A target maximum atomic spin moment among crystals of four elements

The task is to find which of 10 crystals of four elements has a maximum atomic spin moment of 2.87 μB, within 0.10 μB. The maximum atomic spin moment is calculated for one candidate at a time, with LDA in CP2K 2026.2. The calculations use crystal structures that had already been relaxed with another method, PBEsol. From earlier calculations, the density of states near the Fermi level of each candidate is already known, and the values are listed below.

| candidate | structure | DOS within 0.2 eV of the Fermi level (states/eV per atom) |
|---|---|---|
| In2Co3Ni3C2 | P-4m2 | 0.788 |
| Ti2MnCuO6 | R3 | 0.295 |
| Cr2CdSiO6 | P-3m1 | 0.418 |
| MnHgTeSe | P3m1 | 0.111 |
| Mn2GaCo4Si | R-3m | 0.397 |
| MnNiSbI | P3m1 | 0.552 |
| Ti3Co3SiGe2 | P-62m | 0.866 |
| TiAl4Ag2Mo | P4/mmm | 0.662 |
| Fe2SnPbO6 | Fm-3m | 0.369 |
| CoCu2SnS4 | I-42m | 0.514 |

Earlier results for crystals of four elements show that those with a higher density of states near the Fermi level mostly have a smaller maximum atomic spin moment, and we use this to guide the choice of the next candidate.

For the first candidate, Ti3Co3SiGe2, the calculation gives 0.00 μB. The result is too low, so we pick Cr2CdSiO6, which has a lower density of states near the Fermi level of 0.418 states/eV per atom. Its calculation gives 2.17 μB. Drawing a straight line through the last two results, we expect the target near a density of states near the Fermi level of 0.273 states/eV per atom. The closest remaining candidate is Ti2MnCuO6 (0.295 states/eV per atom), which yields 3.66 μB. The linear estimate from the last two results is a density of states near the Fermi level of roughly 0.360 states/eV per atom. Among those left, Fe2SnPbO6, at 0.369 states/eV per atom, is nearest, and its calculation gives 2.91 μB. This is the crystal we were looking for, so the search ends here after four runs.